**Log: minimum direct gap of Ca4SbPO (I4mm) as a function of biaxial strain in the (001) plane**

Target for Ca4SbPO (I4mm): a minimum direct gap of 1.627 eV, within 0.006 eV. I change the biaxial strain in the (001) plane and calculate each setting with r2SCAN+rVV10 in VASP 6.6.1. The structures are not relaxed at this level. I took them from a PBEsol relaxation done beforehand. I can only run the calculations at -0.8, 0, +0.8 and +1.6 %.

At 0 % the result is 1.615 eV. Below target. One run is not enough to choose a direction, so next is +1.6 %, giving 1.672 eV. Target bracketed by 0 % and +1.6 %. Next run at +0.8 %, in between: 1.644 eV. End of search, no setting found. The results for the neighbouring settings 0 % and +0.8 % bracket 1.627 eV, yet both miss the tolerance. Best is 0 %, giving 1.615 eV. By linear interpolation the target would sit near +0.33 %.